# Finding the pressure that sets the mean nearest-neighbour distance of PdPt5Ge3 (Amm2)

Which pressure gives PdPt5Ge3 (Amm2) a mean nearest-neighbour distance of 2.521 Å, within 0.002 Å? Runs with PBE in CP2K 2026.2 are used to find it. Runs are available only at 0, 4, 8 and 12 GPa.

The first setting is 8 GPa. It gives 2.512 Å. So far the result is too low. Because pressure usually brings the atoms closer together, the search moved to 4 GPa. That run gave 2.522 Å. This is within the tolerance of the target, so the search stops.